# Selecting from crystals that contain germanium by volume per atom

Among 11 crystals that contain germanium, the search looks for a volume per atom of 23.73 Å³, within 0.60 Å³. Each candidate is calculated in turn with r2SCAN in GPAW.

The candidates and their known mean atomic masses:

| candidate | mean atomic mass (u) |
|---|---|
| SiGe5SnC5 (Pm) | 48 |
| GeSn (rock salt) | 96 |
| TiV2WGe8 (C222) | 76 |
| SiGe3O8 (R-3) | 31 |
| W3Si4Ge2 (Cm) | 90 |
| Ti4AlGeC2 (P-6m2) | 39 |
| Ge3SnTe4 (Pmmm) | 106 |
| Ta2Mo2Si5Ge3 (Amm2) | 76 |
| ZnCu2GeTe4 (Ama2) | 97 |
| Mg2SiGeP4 (I-4) | 34 |
| Ge4Sn3Te6Se (Cm) | 107 |

Guide for crystals that contain germanium, from earlier results: a higher mean atomic mass mostly comes with a larger volume per atom. For W3Si4Ge2, the first candidate, the result is 14.00 Å³. Below the target. A higher mean atomic mass is tried with Ge4Sn3Te6Se (107 u), which gives 29.31 Å³. A linear estimate gives a mean atomic mass of about 101 u. The closest remaining candidate is ZnCu2GeTe4, at 97 u, with 27.08 Å³. Too high. Next comes GeSn, with a lower mean atomic mass of 96 u, giving 23.50 Å³. This is the crystal the search was for, and no further candidate is checked.